Which of 12 crystals of space group P4/mmm has a minimum direct gap of 1.89 eV, within 0.09 eV? Calculations with r2SCAN in VASP are run for one candidate at a time.

The starting point is the formation energy of each candidate, taken from earlier calculations. The table lists them.

| candidate | formation energy (eV/atom) |
|---|---|
| K2NiCl4 | −1.617 |
| Ba2YTaO6 | −3.376 |
| LuAl2BiO6 | −2.849 |
| SrTiAl2O6 | −2.939 |
| BaZrAl2O6 | −3.218 |
| BaSr2Ti3O9 | −3.480 |
| CsLaSi2O6 | −2.572 |
| TaAlPb2O6 | −2.499 |
| LaSc2BiO6 | −2.961 |
| Ba2SO | −2.393 |
| WMoO6 | −2.142 |
| La2YSc3O9 | −3.590 |

Among crystals of space group P4/mmm, a higher formation energy mostly goes with a smaller value of the minimum direct gap, according to earlier results. The search uses this relation. For the first candidate, BaSr2Ti3O9, the minimum direct gap is 2.53 eV. Since the result is too high, a candidate with a higher formation energy is chosen. LaSc2BiO6 has a formation energy of −2.961 eV/atom and gives 2.30 eV. A straight line through the last two results puts the target at a formation energy of about −2.036 eV/atom. Of the remaining candidates, WMoO6 comes nearest, with −2.142 eV/atom. It gives 0.57 eV. Drawing a straight line through the two latest results gives a formation energy of roughly −2.767 eV/atom. Among those left, LuAl2BiO6 lies nearest, at −2.849 eV/atom. It yields 3.67 eV. The last two results define a straight line that meets the target at a formation energy near −2.443 eV/atom. The candidate Ba2SO, with −2.393 eV/atom, comes closest. The calculation gives 1.97 eV. This crystal meets the target of 1.89 eV within the tolerance. Five runs were needed in total.